The question is at which pressure the density of LiAuH2S2 (Pm) reaches 5.836 g/cm³, within 0.080 g/cm³. We answer it with PBEsol calculations in VASP. Keep in mind that calculations are possible at 0, 3, 6, 9 and 12 GPa and at no other settings.

We start at 0 GPa and obtain 4.840 g/cm³. Known from physics: pressure raises the density. With the current value too low, the search moves to 3 GPa and obtains 5.315 g/cm³. A straight line through the two latest points gives about 6.3 GPa. We run the nearest available setting, 6 GPa, and get 5.886 g/cm³. This lies within the tolerance around the target of 5.836 g/cm³, so the search ends after three runs.